# A crystal with a chosen density from among crystals that contain tellurium

This search covers 15 crystals that contain tellurium and targets a density of 5.420 g/cm³ within 0.100 g/cm³. The density is calculated for each candidate in turn, with PBEsol in SIESTA.

The mean atomic mass is already known for each candidate and is listed below.

| candidate | mean atomic mass (u) |
|---|---|
| Zn5CdTeSeS4 (Cm) | 65 |
| Ti5Te4 (I4/m) | 83 |
| Pb5Te2Se3 (C2/m) | 153 |
| GaSbTe2Se (C2) | 105 |
| Ba2SnTe4 (I4/mmm) | 129 |
| Pb4TeS3 (Pm-3m) | 132 |
| Zr2TeC (P6_3/mmc) | 81 |
| CdHgTeSe (R3m) | 130 |
| ZnCd3HgTe4Se (C222) | 119 |
| ZnCd2Te3 (P3m1) | 112 |
| Zn5Te4S (R3m) | 87 |
| CaTaTe3 (P6_3/mmc) | 121 |
| AgTe2Se (I4/mmm) | 111 |
| LiGaTe2 (P-4m2) | 83 |
| AgInTe2 (I-42d) | 119 |

We are guided by a trend from earlier results for crystals that contain tellurium: a higher mean atomic mass mostly comes with a higher density. We start with ZnCd2Te3, which gives 5.678 g/cm³. The value is above the target. The next candidate should have a lower mean atomic mass. GaSbTe2Se has 105 u, and it gives 5.922 g/cm³. Against expectation, GaSbTe2Se moved the result away from the target. The mean atomic mass is clearly only part of the picture, and we continue. To bring the value down, the search moves to a lower mean atomic mass and takes Zn5Te4S (87 u), which gives 5.370 g/cm³. This crystal fits the search, and no further candidates need to be checked.